At what share of P replaced by Sb does the volume per atom of NaMgP (P6_3mc) reach 26.95 Å³ within 0.30 Å³? Runs with PBEsol in the unnamed code settle this. Calculations are available only at 0, 25, 50, 75 and 100 %, so the answer must be chosen from these settings.

Starting at 50 % gives 27.86 Å³. This is too high, and one run does not show which way to go, so a second run follows at 25 %. It gives 26.17 Å³. No available setting meets the target. The results for 25 % and 50 %, which are neighbouring settings, bracket 26.95 Å³, but neither lies within the tolerance. The closer is 25 %, with 26.17 Å³, and a straight line between the two results reaches 26.95 Å³ at about 37 %.